This search determines the biaxial strain in the (001) plane that brings the electronic permittivity of CaMoO4 (I4_1/a) to 4.12 (tolerance 0.01). Each run is a PBEsol calculation in VASP. Runs are available only at -2, -1, 0, +1 and +2 %.

Run 1 at +2 %: 4.01. A run at one limit of the range gave a value that is too low. The search can only move inward from there. Next comes 0 %, with a result of 4.08. A linear estimate from the last two runs puts the target near -1.1 %. The closest setting available is -1 %, and it yields 4.11. The search is complete after three runs, since this value is within the tolerance.